A target product of resistivity and mean free path among crystals of the Cu3Au type

The aim is to find, among 13 crystals of the Cu3Au type, one with a product of resistivity and mean free path of 9.494 ×10⁻¹⁶ Ω m², within a tolerance of 0.200 ×10⁻¹⁶ Ω m². The calculations use PBEsol in GPAW and are done one candidate at a time.

We already have the Fermi velocity of every candidate from earlier calculations. These values are:

```
candidate  mean Fermi velocity (×10⁵ m/s)
Cu3Pd                                 6.9
TiRh3                                 4.1
NbRh3                                 5.3
Au3Pt                                 6.7
Pd3Pt                                 2.8
LuAl3                                 7.4
NbW3                                  3.5
CoCu3                                 2.3
CuPt3                                 4.0
ZrAl3                                 7.2
CuW3                                  6.3
HfRh3                                 4.2
AuPt3                                 4.0
```

In earlier results for crystals of the Cu3Au type, the product of resistivity and mean free path was mostly larger when the Fermi velocity was higher. The next candidate is chosen with this in mind.

1. The first candidate is LuAl3, whose product of resistivity and mean free path comes out at 12.446 ×10⁻¹⁶ Ω m².
2. The result lies above the target, so the search moves to a lower Fermi velocity. NbRh3, at 5.3 ×10⁵ m/s, gives 9.368 ×10⁻¹⁶ Ω m².

That matches the target of 9.494 ×10⁻¹⁶ Ω m², so this crystal is the one sought.